Screening crystals of space group P4/mmm that contain oxygen for a wanted value of the band gap

The band gap is to be calculated with revPBE in VASP, one crystal at a time, until one of 10 crystals of space group P4/mmm that contain oxygen is found with a value of 2.41 eV, within 0.10 eV. The structures used here had been relaxed beforehand with a different method, PBEsol. As a guide, the mean atomic mass of each candidate, already known, is listed in the following table.

| candidate | mean atomic mass (u) |
|---|---|
| SrCaHf2O6 | 58.07 |
| SrCoCO2 | 38.11 |
| SrHf2PbO6 | 74.78 |
| SrCoAsO2 | 50.69 |
| SrCoNO2 | 38.51 |
| SrHf2SnO6 | 65.93 |
| Ba2HfTiO6 | 59.70 |
| SrCoPO2 | 41.91 |
| BaSrHf2O6 | 67.79 |
| Ba2TiSnO6 | 53.72 |

For crystals of space group P4/mmm that contain oxygen, earlier results suggest that the mean atomic mass and the band gap mostly rise together. Candidates with a higher mean atomic mass are therefore expected to have a larger band gap.

The first candidate is SrHf2SnO6, with a band gap of 3.03 eV.

The result lies above the target, which points to a lower mean atomic mass. The next candidate is Ba2HfTiO6, with 59.70 u, and it gives 2.44 eV.

The result matches the target of 2.41 eV within the tolerance, and this crystal is the one sought. The search ends after two runs.